**Volume per atom of Li16Nb2N8O (R-3) as a function of biaxial strain in the (11-20) plane**

At what biaxial strain in the (11-20) plane does the volume per atom of Li16Nb2N8O (R-3) come to 9.962 Å³, to within 0.020 Å³? I looked for it with PET-OMat-S, run in UPET. The settings available to me are -1.5, -0.75, 0, +0.75 and +1.5 %, and nothing in between.

Starting at 0 %, I got 9.741 Å³. Right now the value is too low. Since stretching a crystal usually gives it more volume, I moved to +1.5 %. The value there is 9.952 Å³. This one is within the tolerance. The search is finished.